### The volume per atom of Li4Mg2SiSn (Cmm2) as a function of the strain along [001] under uniaxial stress

This search aims to find the strain along [001] under uniaxial stress at which Li4Mg2SiSn (Cmm2) attains a volume per atom of 17.69 Å³, to within 0.01 Å³, using MACE-MPA-0 calculations in MACE 0.3.16. Only the settings -1, 0, +1 and +2 % were available for the calculations, and any answer must be drawn from them.

At 0 %, the initial run gives 17.64 Å³. The value so far was too low. Because stretching a crystal usually gives it more volume, the next run used +2 %, which gave 17.73 Å³. Drawing a straight line through the last two results places the target near +1.1 %. The run at +1 %, the nearest possible setting, gives 17.69 Å³. That is close enough to the target of 17.69 Å³, and the search is complete after three runs.

The table below lists every run described above, in the order in which it was made.

| strain (%) | volume per atom (Å³) |
|---|---|
| 0 | 17.64 |
| 2 | 17.73 |
| 1 | 17.69 |